**A target effective hole mass among crystals that contain zinc**

We seek a crystal among 9 crystals that contain zinc with an effective hole mass of 0.154 mₑ, within 0.009 mₑ. The effective hole mass is computed for one candidate at a time. The calculations use LDA in CP2K. Each candidate's band gap was calculated before. The values are listed here.

| candidate | band gap (eV) |
|---|---|
| Zn4TeSe3 (P3m1) | 0.451 |
| Mg3ZnTe4 (Cm) | 1.636 |
| Zn2CdHgSeS3 (Pm) | 0.359 |
| Mg2Zn3Se5 (R3m) | 1.416 |
| MgZn3Se4 (R3m) | 1.323 |
| Zn2SeS (R3m) | 1.392 |
| Zn5HgS6 (P3m1) | 0.905 |
| Zn2CdHgS4 (Pm) | 0.677 |
| CaZn6CdS8 (P-42m) | 1.854 |

We limit the rule to crystals that contain zinc. For these, earlier results show that a larger band gap mostly means a larger effective hole mass. The next candidate is chosen accordingly.

1. The first calculation is for Zn2SeS. It yields 0.291 mₑ.
2. The result lies above the target. So we move to a smaller band gap. Zn2CdHgS4, with 0.677 eV, gives 0.228 mₑ.
3. Too high. The next candidate needs a smaller band gap. We take Zn2CdHgSeS3, at 0.359 eV. The result is 0.154 mₑ.

This crystal fits. The search is complete after three runs.